## Pressure at which Sn3SeS5 (P3m1) attains the wanted volume per atom

For Sn3SeS5 (P3m1), the pressure giving a volume per atom of 21.116 Å³ within 0.040 Å³ is located with LDA calculations in CP2K. Results can be obtained at 0, 0.5, 1 and 1.5 GPa and at no intermediate or additional settings.

The first run, at 1 GPa, gives 21.356 Å³. It is known that pressure lowers the volume per atom. With the current value too high, 1.5 GPa was therefore chosen next, and 21.117 Å³ was obtained. Since the target is reached within the tolerance, the search is complete.